This memo records a search for the pressure at which PdTe (NiAs type) has a mean nearest-neighbour distance of 2.7631 Å, within 0.0010 Å, using PET-OMAD-S in UPET. Only the settings 0, 1, 2 and 3 GPa can be run.

The first run, at 0 GPa, gives 2.7876 Å. Value so far: too high. Known behaviour: pressure usually brings the atoms closer together. Next setting: 1 GPa, result 2.7791 Å. The last two runs, joined by a straight line, give an estimate of about 2.9 GPa. The next run is at 3 GPa, the nearest setting available, and gives 2.7637 Å. The result meets the target of 2.7631 Å within tolerance. The search ends after three runs.